Pressure required for a target lattice parameter a in Al6CuPt (P4/mmm)

The aim is to find the pressure at which Al6CuPt (P4/mmm) has a lattice parameter a of 3.9544 Å, to within 0.0060 Å. Calculations were performed with PET-OMat-S using UPET 0.3.1. Calculations are available only at the following settings: 0, 3, 6 and 12 GPa.

The run at 0 GPa, the first of the series, gives 3.9992 Å. As pressure usually shortens the lattice parameters, and the value obtained so far was too high, the search continued with 3 GPa. The result was 3.9582 Å. The search is complete. The setting 3 GPa gives 3.9582 Å, within the tolerance.